Task: among 9 crystals that contain magnesium, find one with an effective electron mass of 0.11 mₑ, within 0.01 mₑ. I compute one candidate at a time, using PBE in CP2K 2026.2. Before computing the values, I relaxed the structures with r2SCAN. I start from the band gaps calculated earlier for each candidate.

```
candidate         band gap (eV)
LaLuMgO4 (I4mm)            2.88
Mg3Zn5Se8 (Pm)             1.69
Mg3Zn5Te8 (Pm)             1.48
MgSiO3 (Cm)                1.53
Mg3Zn5S8 (Pm)              2.53
Mg2GeSnO6 (Cc)             2.22
LaYMgO4 (I4mm)             2.75
Mg3Zn2Cd3S8 (Pm)           1.87
LaMgAlO4 (I4mm)            2.36
```

My choice follows earlier results for crystals that contain magnesium, in which the effective electron mass is mostly larger where the band gap is larger.

I start with LaMgAlO4. Its effective electron mass comes out at 0.34 mₑ. That is above the target. Next is MgSiO3, with a smaller band gap of 1.53 eV. Result: 0.44 mₑ. MgSiO3 went the wrong way, contrary to the rule of thumb. The band gap does not decide everything. The search goes on. A candidate with a smaller band gap should bring the value down. The next one is Mg3Zn5Te8, whose band gap is 1.48 eV, and it gives 0.12 mₑ. That is the crystal sought. I needed three runs to find it.